The task is to find, among 15 crystals of four elements, one whose band gap is 7.741 eV within 0.200 eV. The band gap comes from r2SCAN0 calculations in VASP 6.6.1, run for one candidate at a time.

Earlier calculations give the mean nearest-neighbour distance for every candidate, listed below.

| candidate | mean nearest-neighbour distance (Å) |
|---|---|
| MgBeHg2Te4 (P3m1) | 2.670 |
| ZnSiSbP (I2_12_12_1) | 2.385 |
| BeAg2SnS4 (I-42m) | 2.273 |
| ZnSiSbAs (I2_12_12_1) | 2.452 |
| Cu2HgSiSe4 (I-42m) | 2.364 |
| AlInSbAs (P3m1) | 2.547 |
| AlInAsP (P3m1) | 2.465 |
| Ba2ZrSnO6 (Fm-3m) | 2.234 |
| MgBeCd2Te4 (P3m1) | 2.670 |
| In2CuAgSe4 (I-4) | 2.517 |
| InCdPS (R3m) | 2.523 |
| Li2HgSiSe4 (I-42m) | 2.378 |
| InCdSbS (R3m) | 2.611 |
| Mg2Al3GaO8 (R-3m) | 1.915 |
| TlCu2BSe4 (I-4) | 2.237 |

Earlier results for crystals of four elements show that those with a larger mean nearest-neighbour distance mostly have a smaller band gap. That guides the choice of the next candidate.

The search begins with ZnSiSbP, which gives 1.872 eV. Since the value falls short, a candidate with a smaller mean nearest-neighbour distance comes next. That is Mg2Al3GaO8 (1.915 Å), which gives 7.782 eV. This is close enough to 7.741 eV, and the search ends here after two runs.